Finding the biaxial strain in the (100) plane that gives ZnCdSi2As4 (I-4) a chosen mean nearest-neighbour distance

At what biaxial strain in the (100) plane does the mean nearest-neighbour distance of ZnCdSi2As4 (I-4) reach 2.400 Å, within 0.001 Å? We answer this with calculations using PBEsol in VASP. Only the following settings are available for runs: -1, 0, +1 and +2 %.

Starting at 0 %, we find 2.409 Å.

At this stage the value is too high. Physics helps with the next step: stretching a crystal usually moves its atoms apart. We therefore choose -1 %, which gives 2.400 Å. This result is close enough to the target of 2.400 Å, and we stop here after two runs.